For TiGeO4 (F-43m), the pressure is varied until the volume per atom is within 0.06 Å³ of 21.50 Å³. The runs use r2SCAN in VASP 6.6.1. Only the following settings can be computed: 0, 1.5, 3, 4.5 and 6 GPa.

At 1.5 GPa, the first calculation gives 22.35 Å³.

The next run uses 3 GPa and gives 22.06 Å³. It was chosen because the value so far is too high and pressure lowers the volume per atom.

A straight line through the last two runs reaches the target at about 5.9 GPa. The nearest available setting is 6 GPa, which gives 21.54 Å³.

This is within the tolerance, and the search ends here.